Among 10 crystals that contain aluminium, find one with a band gap of 1.3 eV (tolerance 0.1 eV). Calculations: r2SCAN+D3(BJ) in VASP, one candidate per run. The structures were relaxed with PBEsol beforehand.

Each candidate's mean atomic mass is known in advance:

| candidate | mean atomic mass (u) |
|---|---|
| AlInAsP (P3m1) | 61.92 |
| AlGaInAs3 (Imm2) | 72.72 |
| Al2GaInSe6 (Pm) | 71.23 |
| GaAlP2 (Pmc2_1) | 39.66 |
| Al2SbP (R3m) | 51.67 |
| Al2CS (P3m1) | 24.51 |
| Al2SbAs (P-4m2) | 62.66 |
| AlHgO2 (R-3m) | 64.89 |
| AlIn2Sb2P (I-4m2) | 88.52 |
| AlGa4As5 (I-4) | 68.05 |

Among crystals that contain aluminium, those with a higher mean atomic mass have mostly had a smaller band gap in earlier results. That guides which candidate to try.

1. The first candidate is AlIn2Sb2P, with a band gap of 0.7 eV.
2. Too low. A lower mean atomic mass should help, so the next candidate is Al2GaInSe6, with a mean atomic mass of 71.23 u. It gives 1.3 eV.

It matches 1.3 eV, which ends the search after two runs.